This search seeks the pressure for which ZrTi9Ge6 (Amm2) has a lattice parameter a of 5.2054 Å, with a tolerance of 0.0060 Å. Each run is a MACE-MPA-0 calculation performed in MACE. Calculations are available only at the following settings: 0, 3, 6 and 9 GPa.

The search begins at 0 GPa, where the result is 5.2532 Å. The result up to this point is too high. Given that pressure usually shortens the lattice parameters, the setting 3 GPa is examined next. It gives 5.2046 Å.

This value satisfies the tolerance, and the search therefore ends. Interpolated between the runs, the setting that gives exactly 5.2054 Å lies near 2.95 GPa.